Among 12 single layers, the one with an effective hole mass of 4.62 mₑ, within 0.20 mₑ, is sought. The effective hole mass is calculated for one candidate at a time, with r2SCAN+rVV10 in the unnamed plane-wave code. The band gap of each candidate is known from earlier calculations. The values are listed below.

\begin{tabular}{lr}
\hline
candidate & band gap (eV) \\
\hline
WMoO6 & 1.621 \\
BN & 5.182 \\
SnSb2Te2Se2 & 0.573 \\
ZnGeSn2O4 & 2.736 \\
BiSbTe3 & 1.025 \\
SnS2 & 1.952 \\
ZnSn2O3 & 2.395 \\
CoMoTeO6 & 1.651 \\
MgMn2O8 & 2.096 \\
V2O5 & 2.530 \\
MoO3 & 2.210 \\
Th2SeS5 & 1.992 \\
\hline
\end{tabular}

The choice is guided by earlier results for single layers. In these, a larger band gap mostly went with a larger effective hole mass.

The search begins with MgMn2O8. It gives 2.01 mₑ. Too low a value is found. Next comes ZnGeSn2O4, whose band gap is larger, at 2.736 eV. The result is 4.70 mₑ. With this crystal, the search is complete after two runs.